This section determines the strain along [100] under uniaxial stress at which Sr2TiNbO6 (I4/m) has a mean nearest-neighbour distance of 2.1383 Å, within 0.0007 Å, using MACE-MPA-0 in MACE. Only the following settings are available for the runs: -2, -1, 0, +1 and +2 %.

At -1 %, the first run gives 2.1315 Å. So far the value is too low. Since stretching a crystal usually moves its atoms apart, the next setting lies on the side that corrects this, and +1 % gives 2.1386 Å. Since the result falls within the tolerance of the target, the search ends.